### Which of the point defects in crystals that contain gallium reaches a given maximum gap near the Fermi level

The runs below search 11 point defects in crystals that contain gallium for one whose maximum gap near the Fermi level is 1.26 eV, allowing 0.10 eV either way. Each run covers one candidate and uses PBEsol in the unnamed code.

Previous calculations provide the distance to the site's neighbours of each candidate. They are summarised in the table below.

```
candidate   crystal structure                                                                defect  mean distance to neighbours (Å)
YGaO3                    Pnma                                            Cd-doped, cell of 40 atoms                           2.1640
GaN                  wurtzite                                             V-doped, cell of 48 atoms                           1.9570
LaGaS2O                  Pbcm                                             P-doped, cell of 40 atoms                           2.2490
AlGa2As3                 Imm2  Te-doped, +0.75% biaxial strain in the (001) plane, cell of 30 atoms                           2.6932
Al5Ga3AsP7                R3m                                            Sn-doped, cell of 48 atoms                           2.5333
AlGa2In3N6                 Cm                                            Pb-doped, cell of 36 atoms                           2.1890
GaCuTe2                 I-42d                                                                25% Ag                           2.6995
ScGaO3                    R3c                                                              12.5% Sn                           2.1833
GaInS2                      –                                                       11.1% Ge, sheet                           2.5147
GaP               zinc blende                                            Cl-doped, cell of 32 atoms                           2.6368
Sc2Ga5InN8              P-42m                                            Pb-doped, cell of 32 atoms                           2.2197
```

Among point defects in crystals that contain gallium, earlier results suggest that the maximum gap near the Fermi level mostly falls as the distance to the site's neighbours rises. The search uses this to choose the next candidate.

1. The search begins with P-doped LaGaS2O, which gives 1.48 eV.
2. That is above the target. The next candidate therefore has a larger distance to the site's neighbours: GaInS2 with 11.1% Ge, at 2.5147 Å, which gives 1.20 eV.

With this result the search is complete. It took two runs in total.